The task is to find, among 12 crystals that contain carbon, a crystal with a longitudinal speed of sound of 2.91 km/s, to within 0.20 km/s. Each candidate is calculated separately with MACE-MPA-0 in MACE 0.3.16.

For each candidate the volume per atom is already known from previous calculations, as shown below.

| candidate | structure | volume per atom (Å³) |
|---|---|---|
| HfVWC2 | R3m | 12.036 |
| VWC2 | Pmm2 | 9.836 |
| Ti3Nb2C2N3 | R3m | 10.324 |
| KC | I4_1/acd | 26.195 |
| TaNb2CN2 | C2/m | 11.109 |
| HfTiMo2CN3 | P3m1 | 10.660 |
| Zr2Ta2PC2N | P4/mmm | 12.817 |
| HfTaSiC | R3m | 14.724 |
| Ti4VCN4 | Immm | 9.431 |
| Ta2Mo2CN | I-4m2 | 12.695 |
| GePb3C2 | Cm | 22.673 |
| Ge4Sn3C3 | Cm | 18.601 |

Earlier results for crystals that contain carbon show that those with a larger volume per atom mostly have a lower longitudinal speed of sound. This guides the choice of the next candidate. First we calculate HfVWC2: the longitudinal speed of sound is 5.69 km/s. The result exceeds the target. We pick a crystal with a larger volume per atom, Ge4Sn3C3 at 18.601 Å³, and obtain 4.83 km/s. We need a lower value and therefore a larger volume per atom. The next candidate, GePb3C2 (22.673 Å³), yields 2.97 km/s. With this result the target of 2.91 km/s is met, and the search among the crystals is complete.